Pd2TeSeS2 (Pc): the strain along [001] under uniaxial stress that gives a chosen band gap

At which strain along [001] under uniaxial stress does the band gap of Pd2TeSeS2 (Pc) come to 0.59 eV? The tolerance is 0.01 eV. Runs are done with r2SCAN in VASP. The available settings are 0, +1.2, +2.4 and +3.6 %. No others can be run.

The first run is at 0 %. It gives 0.44 eV. Run one was at an extreme setting. The value was below the target. Only one direction is left to search. +2.4 % was tried next. Result: 0.60 eV. The target was 0.59 eV. This result is within the tolerance. No further runs are needed.